Among 12 bismuth-doped crystals that contain sulfur, one with a maximum gap near the Fermi level of 1.305 eV within 0.060 eV is sought. Candidates are calculated one after the other with r2SCAN using VASP 6.6.1.

Values of the change in volume per atom, obtained in earlier calculations, are available for all candidates and are given below.

| candidate | crystal structure | defect | change in volume (%) |
|---|---|---|---|
| ZnAlGaS4 | I-4 | Bi-doped, cell of 35 atoms | 4.806 |
| Cu2ZnSnS4 | I-42m | Bi-doped, cell of 32 atoms | 1.545 |
| TiSn3SeS7 | Cm | Bi-doped, cell of 24 atoms | 1.990 |
| SnSeS | Imma | Bi-doped, cell of 24 atoms | 1.686 |
| In2S3 | R-3c | Bi-doped, cell of 40 atoms | 1.492 |
| NaLuS2 | R-3m | Bi-doped, cell of 28 atoms | 3.713 |
| SnS2 | I-42d | Bi-doped, cell of 30 atoms | 1.430 |
| BeS | zinc blende | Bi-doped, cell of 54 atoms | 2.180 |
| ZnHgSeS | P3m1 | Bi-doped, cell of 36 atoms | 3.779 |
| CdPbTeS | R3m | Bi-doped, cell of 28 atoms | 0.298 |
| Mg2SeS | P3m1 | Bi-doped, cell of 32 atoms | 3.210 |
| Mg3SeS2 | P3m1 | Bi-doped, cell of 24 atoms | 4.175 |

For bismuth-doped crystals that contain sulfur, previous results suggest that the change in volume per atom and the maximum gap near the Fermi level tend to rise together: those with a larger change in volume per atom mostly have a larger maximum gap near the Fermi level. This serves as a guide in the present search.

Starting with Bi-doped Cu2ZnSnS4, the calculated maximum gap near the Fermi level is 0.350 eV.

Since the result falls short of the target, the next candidate is chosen with a larger change in volume per atom. This is Bi-doped ZnHgSeS, with a change in volume per atom of 3.779 %, and its calculation yields 0.607 eV.

The result is below the target, which points to a crystal with a larger change in volume per atom. For Bi-doped ZnAlGaS4, with a change in volume per atom of 4.806 %, the value obtained is 1.830 eV.

Drawing a straight line through the two most recent results, the target corresponds to a change in volume per atom of roughly 4.365 %. Among the candidates left, Bi-doped Mg3SeS2, with 4.175 %, lies closest, and its calculation gives 1.331 eV.

With this result, the crystal sought has been found, the target of 1.305 eV having been met after four runs.